The goal is to find, among 16 crystals of space group Pm that contain silicon, a crystal whose longitudinal speed of sound is 4.585 km/s to within 0.100 km/s. The longitudinal speed of sound was computed with PET-OMat-S in UPET, candidate by candidate.

Here are the candidates with their known mean atomic mass:

| candidate | mean atomic mass (u) |
|---|---|
| HfNiIr2Si4 | 91.7 |
| Ni3Pd3SiGe2 | 74.3 |
| TiV3Co4Si4 | 45.7 |
| Co2Ni2SiGe3 | 60.2 |
| Pd2PtWSi4 | 88.0 |
| Pt4SiGe3 | 128.3 |
| Co3Mo3Si2Sn2 | 75.8 |
| Ni2Ir2Si3Ge | 82.3 |
| NiPd3SiGe3 | 78.0 |
| Co2Pt2Si3Ge | 83.1 |
| HfTi2Ni2Si3 | 59.5 |
| TaNb2PdSi4 | 73.2 |
| Si5GeP2N6 | 25.6 |
| Co2NiPtSi4 | 60.5 |
| ZrIrMo2Si4 | 73.5 |
| CoNi3Si3Ge | 49.0 |

What helps here is that, in earlier results for crystals of space group Pm that contain silicon, a higher mean atomic mass has mostly come with a lower longitudinal speed of sound. So the mean atomic mass can guide which one to check.

Starting with Pt4SiGe3, the calculated longitudinal speed of sound is 4.014 km/s. Since the result is below the target, I picked a crystal with a lower mean atomic mass, HfNiIr2Si4 with 91.7 u, and got 4.645 km/s. This crystal fits 4.585 km/s, which means the search is over after two runs.